Question: at which biaxial strain in the (100) plane does the mean nearest-neighbour distance of YB3O6 (Ibam) reach 1.4838 Å, within 0.0010 Å? Calculations with r2SCAN in VASP answer it. Runs can be made only at -2.4, -1.2, 0, +1.2 and +2.4 %. Settings in between cannot be run.

The first run is at 0 %. It gives 1.4761 Å. Because stretching a crystal usually moves its atoms apart and the current value is too low, the next setting to try is +1.2 %. This yields 1.4805 Å. From the last two runs, a straight line puts the target at about +2.1 %. At +2.4 % the value is 1.4842 Å. The result is close enough to the target 1.4838 Å. No further run is needed.

The runs described so far are listed below in order.

| strain (%) | mean nearest-neighbour distance (Å) |
|---|---|
| 0 | 1.4761 |
| 1.2 | 1.4805 |
| 2.4 | 1.4842 |